## A search among crystals of space group Pmm2 that contain oxygen for a crystal with a given shear modulus

Aim of this experiment: find, among 9 crystals of space group Pmm2 that contain oxygen, one with a shear modulus of 61.28 GPa (tolerance 2.00 GPa). Method: SevenNet-0 in SevenNet, one candidate after the other.

The table below lists the formation energy of each candidate, known from earlier calculations.

```
candidate,formation energy (eV/atom)
K2In2TeSO2,-1.068
NaLaZr2O6,-3.130
CsTiSeO,-1.655
Sr2ZrSnO6,-2.732
KLaTi2O6,-3.094
KLaHf2O6,-3.334
BaSrZrTiO6,-3.200
BaSrTiPbO6,-2.417
KLaZr2O6,-3.175
```

Among crystals of space group Pmm2 that contain oxygen, a higher formation energy mostly goes with a lower shear modulus, as earlier results show. We use this to choose which candidate to calculate.

The first candidate is BaSrZrTiO6. Its shear modulus comes out as 70.61 GPa.

Since we are above the target, we move to a higher formation energy. KLaTi2O6, at -3.094 eV/atom, gives 68.39 GPa.

We are above the target and go to a higher formation energy: the calculation for Sr2ZrSnO6, with a formation energy of -2.732 eV/atom, yields 67.89 GPa.

Too high. The next candidate should have a higher formation energy, so we take BaSrTiPbO6, whose formation energy is -2.417 eV/atom. Result: 51.38 GPa.

Here the search is closed with a negative result. The wanted crystal, aimed at 61.28 GPa, should have a formation energy from -2.732 eV/atom to -2.417 eV/atom, judging by the guiding rule and the data at hand. No untried candidate has a formation energy there. Of all four runs, the one closest to the goal gave 67.89 GPa for Sr2ZrSnO6.